This search looks for the biaxial strain in the (001) plane at which the strain normal to the plane of Sr2Sb2S3O2 (C2/m) equals -0.71 % within 0.10 %. Each run is a PBEsol calculation in the unnamed code. The available settings are -2.4, -1.2, +1.2 and +2.4 %. I cannot run the calculation at any other value.

At +2.4 %, the first calculation yields -1.35 %. The value so far is too low. Since a crystal that is stretched in a plane usually gets thinner across it, I moved to -1.2 %, which gave 0.72 %. The straight line through the last two results crosses the target at about +1.3 %. At the nearest setting, +1.2 %, I get -0.69 %. The value is within the tolerance, which completes the search in three runs.

Below is the full list of runs described above, from first to last.

\begin{tabular}{lr}
\hline
strain (\%) & normal strain (\%) \\
\hline
2.4 & -1.35 \\
-1.2 & 0.72 \\
1.2 & -0.69 \\
\hline
\end{tabular}